**Finding the pressure that gives MnFeNiPt (Pmmm) the wanted lattice parameter b**

Goal: find the pressure that brings the lattice parameter b of MnFeNiPt (Pmmm) to 3.637 Å within 0.001 Å, using PBEsol calculations in GPAW 26.7.0. Runs are available only at 0, 1.5, 3 and 4.5 GPa.

My first setting was 1.5 GPa, which gives 3.656 Å.

Status: the value is too high. From physics, pressure usually shortens the lattice parameters. I therefore ran 3 GPa next, which returned 3.646 Å.

A straight line through the last two runs reaches the target at about 4.3 GPa. The nearest available setting is 4.5 GPa, which gives 3.637 Å.

That is within tolerance, so I stopped there.